The question is which biaxial strain in the (0001) plane gives ZnO (wurtzite) a density of 5.642 g/cm³, within 0.007 g/cm³. It is answered by calculations with Tersoff, carried out in LAMMPS. Calculations are available only at the following settings: 0, +0.75, +1.5 and +2.25 %.

The search begins at 0 %, which gives 5.730 g/cm³. As the result to date is too high, and because stretching a crystal usually lowers its density, the search moves to +0.75 %. This gives 5.687 g/cm³. The last two runs, joined by a straight line, point to about +1.53 %. The nearest setting that can be used is +1.5 %, giving 5.643 g/cm³. This is within the tolerance, and the search ends after three runs.